A target Young's modulus among crystals of space group P4/mbm

The task is to find, among 14 crystals of space group P4/mbm, one with a Young's modulus of 255.59 GPa, give or take 10.00 GPa. Each candidate is calculated in turn with PET-MAD-S 1.6 in UPET 0.3.1.

The following table shows the volume per atom of each candidate. These values come from earlier calculations.

```
candidate,volume per atom (Å³)
LaB2C2,11.6
LuB2C2,9.8
TiTa2Si2,15.3
Th3Al2,27.7
Cs2IF,40.9
Y2MgSb2,26.9
Na3SiH7,10.4
V2Al5,15.4
CsAsTe2,39.7
La2Pd2Bi,25.6
YB2C2,10.4
KAsTe2,34.2
Rb3SiH7,15.8
CsPbI3,49.2
```

Past calculations on crystals of space group P4/mbm point to a trend. A larger volume per atom mostly comes with a lower Young's modulus. This guides the choice of candidates.

The first calculation is for LaB2C2. It yields 230.87 GPa.

The result falls short. We turn to a crystal with a smaller volume per atom: Na3SiH7, at 10.4 Å³. Its result is 34.90 GPa.

The guide misleads here. The result for Na3SiH7 moved away from the target, showing that the volume per atom is not everything. We keep going. With the result too low, the search moved to a smaller volume per atom: LuB2C2 (9.8 Å³), which gave 251.08 GPa.

The result falls within the tolerance. This is the crystal the search set out to find.